Exercise: find the strain along [100] under uniaxial stress for which the uniaxial stress of SiSn (Imm2) equals −1.469 GPa to within 0.100 GPa. We use GFN1-xTB, as implemented in tblite. The calculations are limited to the settings -2, -1, +1 and +2 %.

The first run is at −1 %. It gives −0.761 GPa.

We have a value that is too high. It is known that more stretching needs more tensile stress. That points the search toward −2 %. With −2 % we obtain −1.442 GPa. That completes the search. The answer is −2 %, with a value of −1.442 GPa, after two runs.